Which of 10 crystals that contain indium has a bulk modulus of 127 GPa within 4 GPa? Candidates calculated in turn with PBE using VASP 6.6.1. Earlier calculations give the following mean nearest-neighbour distance for the candidates.

| candidate | structure | mean nearest-neighbour distance (Å) |
|---|---|---|
| YAlIn2N4 | Cm | 2.0556 |
| AlGaIn2AsP3 | Pmm2 | 2.4592 |
| AlGa2InSb4 | Cm | 2.7088 |
| Sc3AlIn2N6 | C2/m | 2.1890 |
| AlGa2In3N6 | P31m | 1.9862 |
| ScInPN | P3m1 | 2.2823 |
| ScInCu2O4 | P2/m | 1.9290 |
| In3SbAsN | P3m1 | 2.4745 |
| GaIn4Sb5 | Cm | 2.8027 |
| GaInBiAs | R3m | 2.6171 |

Guide for the search: in earlier results for crystals that contain indium, bulk modulus mostly falls as mean nearest-neighbour distance rises, a larger mean nearest-neighbour distance going with a lower bulk modulus.

Start with AlGa2In3N6: 143 GPa.

Above target. The next candidate, YAlIn2N4, has a larger mean nearest-neighbour distance of 2.0556 Å and returns 128 GPa.

That meets the target of 127 GPa, so this crystal is the one looked for. Stopped after two runs.